To find where the lattice parameter b of Zn4SeS3 (Amm2) comes to 7.782 Å, within 0.030 Å, we vary the share of S replaced by Te and calculate each setting with Stillinger-Weber in LAMMPS 22 Jul 2025. Each candidate setting must come from this list: 0, 33.3, 66.7 and 100 %.

Starting at 100 %, we get 8.476 Å. The search starts at an extreme setting, and the value there is too high. That leaves only one direction to go. Setting 33.3 % comes next and yields 8.021 Å. That step helped but fell short, and the next run goes further, to 0 %, yielding 7.785 Å. That meets the target of 7.782 Å within the tolerance, so no further runs are needed.